## Finding the biaxial strain in the (0001) plane that gives WMoTe4 (P-3m1) a target minimum direct gap

Target: a minimum direct gap of 0.97 eV for WMoTe4 (P-3m1), give or take 0.01 eV. The setting to find is the biaxial strain in the (0001) plane. Calculations are done with PBEsol in SIESTA 5.4.2. The geometries come from an earlier relaxation with rev-vdW-DF2, not from the method used for the values. The available settings are -1.6, -0.8, 0, +0.8 and +1.6 %. There are no runs at any other setting.

At -1.6 %, the result is 1.05 eV. Too high at an extreme setting means the search can only move one way. The next run uses -0.8 % and returns 0.98 eV. This lies within the tolerance of the target, and the search is done.